Runs with r2SCAN in VASP were carried out on GaInN2 (Cm) to find the share of Ga replaced by Al that gives an effective electron mass of 0.13 mₑ, within 0.01 mₑ. Prior to these calculations, all structures were relaxed with PBEsol. The choice of setting is confined to 0, 33.3, 66.7 and 100 %, as runs cannot be performed anywhere else.

A first run was made at 66.7 %, giving 0.16 mₑ. As the value is too high and the direction could not yet be judged, a second run was carried out at 0 %. A value of 0.10 mₑ was obtained. The linear estimate based on the last two runs is about 33 %. Since 33.3 % is the nearest available setting, it was chosen, giving 0.13 mₑ. This agrees with the target of 0.13 mₑ within the tolerance. The search is therefore completed, after three runs.

The table below lists every run described above, in chronological order.

```
share replaced (%)  electron mass (mₑ)
66.7                              0.16
0                                 0.10
33.3                              0.13
```